Tuning the mean nearest-neighbour distance of Si3N4 (P6_3/m) by adjusting the strain along [11-20] under uniaxial stress

Calculations with MS1, run in VASP, are used to find the strain along [11-20] under uniaxial stress that brings the mean nearest-neighbour distance of Si3N4 (P6_3/m) to 1.735 Å, allowing 0.001 Å either way. The calculations can only be run at a fixed set of settings, however: -2.25, -1.5, -0.75 and 0 %.

The first run, at -1.5 %, gives 1.729 Å. So far the value is too low. Since stretching a crystal usually moves its atoms apart, the next setting to try is 0 %, which gives 1.735 Å. Close enough to the target of 1.735 Å, that result ends the search.